Choosing the biaxial strain in the (001) plane at which TaNb (P4/nmm) attains a required mean nearest-neighbour distance

For TaNb (P4/nmm), which biaxial strain in the (001) plane gives a mean nearest-neighbour distance of 2.813 Å, within 0.001 Å? We answer this with calculations in UPET, using PET-OMAD-S. Only the settings -3, -2, -1 and 0 % are available for calculation.

At 0 %, the starting point, the result is 2.832 Å.

So far the result is too high. Given that stretching a crystal usually moves its atoms apart, the setting on the side indicated is -1 %, and it yields 2.827 Å.

Drawing a straight line through the last two results, we expect the target at about -3.8 %. The nearest setting we can use is -3 %. It gives 2.814 Å.

The value lies inside the tolerance, so the search finishes with three runs.